### Search over pressure for a target lattice parameter a of BN (wurtzite)

At which pressure does the lattice parameter a of BN (wurtzite) come to 2.5378 Å, within 0.0010 Å? Runs with GFN1-xTB in tblite were made to find out. The set of settings was fixed in advance at 0, 2.5, 5, 7.5 and 10 GPa, so runs could be made at these values only.

The run at 0 GPa came first and gave 2.5463 Å.

The value so far was too high. Since pressure usually shortens the lattice parameters, the next run used 5 GPa, which gave 2.5355 Å.

The target lay between the results at 0 GPa and 5 GPa, so the next run was made at 2.5 GPa, between the two. It gave 2.5409 Å.

The search ended without a match. The settings 2.5 GPa and 5 GPa are neighbours, and their results bracketed 2.5378 Å, yet both fell outside the tolerance. The nearest was 5 GPa, at 2.5355 Å. Linear interpolation between them placed the target at about 3.9 GPa.